The question was at which share of Ni replaced by Pt the volume per atom of CoNiB (Fmmm) would be 9.1 Å³, with a tolerance of 0.1 Å³. It was answered by runs with PET-OMat-S in UPET 0.3.1. At no setting other than 0, 25, 50 and 75 % was a run possible.

The search began at 75 %, where the calculation gave 10.3 Å³. The value from the first run was too high, and that run had already used a setting at the limit of the range. This left settings on one side only. The run with 50 % gave 9.7 Å³.

From the last two runs, a linear estimate placed the target at roughly 25 %. The nearest setting available was 25 %, which gave 9.2 Å³. This lay within the tolerance, and no further settings were tried.

A record of all runs, kept in the order in which they were made, follows.

```
share replaced (%)  volume per atom (Å³)
75                                  10.3
50                                   9.7
25                                   9.2
```